Crystals that contain fluorine: a search on formation energy

This page tracks a search among 11 crystals that contain fluorine. The goal is a formation energy of -3.19 eV/atom, give or take 0.07 eV/atom. Candidates are calculated one by one with PBEsol in ABINIT.

We already have volumes per atom for all candidates from earlier calculations. They are listed below.

```
candidate         structure  volume per atom (Å³)
CsCdF3     cubic perovskite                17.798
Cs2HgF4              I4/mmm                21.996
Li2LuYF8                I-4                11.607
Rb2TeBrF6             Fm-3m                23.863
Rb2NaAlF6             Fm-3m                14.390
Rb2AlAuF6             Fm-3m                15.697
NaMgF3     cubic perovskite                11.972
LiLuF4               I4_1/a                11.405
Rb2PbClF6             Fm-3m                21.623
Na2BrF               P4/mmm                20.584
CsSnF3     cubic perovskite                20.985
```

The choice is guided by earlier results for crystals that contain fluorine. They show that a larger volume per atom mostly comes with a higher formation energy.

1. The search begins with Li2LuYF8, which gives -3.80 eV/atom.
2. Below target. The next choice is Rb2AlAuF6, with a larger volume per atom of 15.697 Å³. Its result is -2.58 eV/atom.
3. From a linear estimate, the target sits at a volume per atom of about 13.652 Å³. Rb2NaAlF6 (14.390 Å³) is the closest candidate left. We get -3.19 eV/atom.

This crystal matches the target within the tolerance. The search is done.